Finding the biaxial strain in the (0001) plane that gives YSc6N7 (R-3m) a target volume per atom

The volume per atom of YSc6N7 (R-3m) depends on the biaxial strain in the (0001) plane, and the task is to find the setting at which it equals 11.529 Å³ within 0.010 Å³. All calculations use PBEsol in VASP 6.6.1. Only the settings -1.5, -1, -0.5 and 0 % are available for the runs.

The initial run is made at 0 % and gives 11.616 Å³.
So far the value is too high. Since stretching a crystal usually gives it more volume, the next setting should lie on the side that corrects this, and −0.5 % was chosen. It gave 11.527 Å³.
This is close enough to the target to end the search, which took two runs in total.
If the results are interpolated, the setting for exactly 11.529 Å³ comes out at roughly −0.489 %.